Calculations with PBEsol in VASP were used to establish at which strain along [100] under uniaxial stress the volume per atom of Hg5TeSe4 (I-4m2) comes to 30.202 Å³, with a tolerance of 0.005 Å³. Calculations are available only at 0, +0.5, +1 and +1.5 %.

The first run, at +1 %, gave 30.169 Å³.

As the result is too low and stretching a crystal usually gives it more volume, the search was moved accordingly. With +1.5 %, 30.203 Å³ was obtained.

The required value of 30.202 Å³ is reproduced within the tolerance. No further settings were tried.

If exactly 30.202 Å³ is required, interpolation between the runs gives a setting of about +1.485 %.